We searched for the biaxial strain in the (001) plane that gave MnSO4 (Cmcm) a volume per atom of 11.790 Å³, within 0.020 Å³. The calculations used r2SCAN in the unnamed plane-wave code. We could run the calculations at -3.6, -2.4, -1.2 and 0 % and at no other settings.

We started at 0 %. The result was 12.064 Å³.

The current value was too high. The next step followed from the fact that stretching a crystal usually gives it more volume. We chose -2.4 %. It gave 11.784 Å³. This lay within the tolerance of the target, so we stopped.